Finding the biaxial strain in the (0001) plane that gives Hf2SnTeS5 (P3m1) a chosen density

The target is a density of 5.638 g/cm³ for Hf2SnTeS5 (P3m1), with a tolerance of 0.020 g/cm³. Runs with rev-vdW-DF2 in VASP 6.6.1 are made at different values of the biaxial strain in the (0001) plane until it is met. Runs can be carried out at 0, +1.5, +3 and +4.5 %, and at no other setting.

The first setting tried is 0 %. It gives 5.988 g/cm³.

The value so far is too high. It is known that stretching a crystal usually lowers its density. The next run therefore uses +3 %, which gives 5.741 g/cm³.

Drawing a straight line through the two latest points places the target near +4.3 %. The run is made at +4.5 %, the nearest available setting, and gives 5.630 g/cm³.

This meets the target of 5.638 g/cm³ within the tolerance. Three runs were needed in total.

The complete sequence of runs is given in the table that follows.

| strain (%) | density (g/cm³) |
|---|---|
| 0 | 5.988 |
| 3 | 5.741 |
| 4.5 | 5.630 |